We have 11 crystals with the half-Heusler structure and want the one whose mean nearest-neighbour distance is 2.7819 Å, give or take 0.0200 Å. Using r2SCAN+rVV10 in the unnamed code, we compute the mean nearest-neighbour distance candidate by candidate.

We start from the known mean atomic mass of each candidate:

| candidate | mean atomic mass (u) |
|---|---|
| TiCoAs | 60.6 |
| ZnNiSb | 81.9 |
| TiNiGe | 59.7 |
| InNiSb | 98.4 |
| YNiBi | 118.9 |
| ScAuSn | 120.2 |
| LaNiBi | 135.5 |
| YPtSb | 135.2 |
| NiSnSb | 99.7 |
| LuAuSn | 163.5 |
| ZrNiGe | 74.2 |

The choice is guided by earlier results for crystals with the half-Heusler structure, in which those with a higher mean atomic mass mostly have a larger mean nearest-neighbour distance.

Starting with YPtSb, we get 2.8405 Å. Since the result is above the target, we pick ScAuSn, with a lower mean atomic mass of 120.2 u. Result: 2.7883 Å. Close enough to 2.7819 Å. This crystal is the one we were after.